In this example we ask which of 11 crystals that contain oxygen has a bulk modulus of 29 GPa, within 6 GPa. The bulk modulus is calculated for one candidate at a time, using SevenNet-l3i5 in SevenNet. Earlier calculations have already given the volume per atom of every candidate. These values are collected in the following table.

| candidate | volume per atom (Å³) |
|---|---|
| MgMoO4 (Cmcm) | 13.887 |
| LiHf2BiO6 (R3) | 13.237 |
| Ba3Zr2HfO9 (P4/mmm) | 15.225 |
| Ba3Sr3GaBiO2 (P-4m2) | 31.375 |
| SrNb2PbO6 (P4/mmm) | 13.766 |
| BaSrCuO3 (Imm2) | 16.324 |
| TaNbAg2O6 (Fm-3m) | 12.901 |
| Ca2TiTeO6 (C2/m) | 12.807 |
| Al3GaCu4O8 (C2/m) | 10.486 |
| TiAlO3 (R3c) | 9.734 |
| HfRuPb2O6 (C2/m) | 13.381 |

It helps to know a trend seen in earlier results for crystals that contain oxygen: a larger volume per atom usually comes with a lower bulk modulus. We rely on this trend when picking candidates.

1. For the first run we choose Ca2TiTeO6, and obtain 147 GPa.
2. Since the value is too high, the next candidate should have a larger volume per atom. We take Ba3Sr3GaBiO2 (31.375 Å³) and find 29 GPa.

Its value matches the target of 29 GPa within the tolerance, so this crystal is the one we sought.